The goal is a strain normal to the plane of -0.29 %, within 0.05 %, for GaInAsP (R3m), and the setting we vary is the biaxial strain in the (0001) plane. All runs use PBEsol in VASP 6.6.1. The settings open to us are -1, -0.5, +0.5 and +1 %, and no runs are possible in between.

Starting from -1 %, the result is 0.55 %. Our current value is too high. Physics points the way here: a crystal that is stretched in a plane usually gets thinner across it. Following that, we moved to -0.5 % and obtained 0.27 %. The linear estimate from the last two runs is about +0.50 %. The closest setting we can use is +0.5 %, which yields -0.27 %. The result is within the tolerance, which completes the search after three runs.